# Finding the pressure at which Cd3Ni4Ge3 (P2/m) reaches a target mean nearest-neighbour distance

The goal is to find the pressure that brings the mean nearest-neighbour distance of Cd3Ni4Ge3 (P2/m) to 2.369 Å, with a tolerance of 0.004 Å. Each run is a PBEsol calculation in GPAW. Keep in mind that runs exist for 0, 5, 10, 15 and 20 GPa only.

The calculation at 0 GPa comes out at 2.435 Å. We move to 5 GPa, since the value so far is too high and pressure usually brings the atoms closer together. This run gives 2.409 Å. A linear estimate based on the last two runs points to about 12.7 GPa. We take the nearest available setting, 15 GPa, which gives 2.368 Å. This lies within the tolerance of the target, so no further runs are needed.